Using r2SCAN in GPAW, we searched for the strain along [100] under uniaxial stress at which V2Zn2O7 (C2/m) has a minimum direct gap of 2.45 eV, within 0.01 eV. Only -3.6, -2.4, -1.2 and 0 % are available as settings for the runs.

The run at 0 % gives 2.51 eV.

The first run, at one end of the range of settings, gave a value above the target. All remaining settings lay on one side of it. We therefore ran −1.2 % next, which gave 2.45 eV.

The result is close enough to 2.45 eV, so no further runs were needed.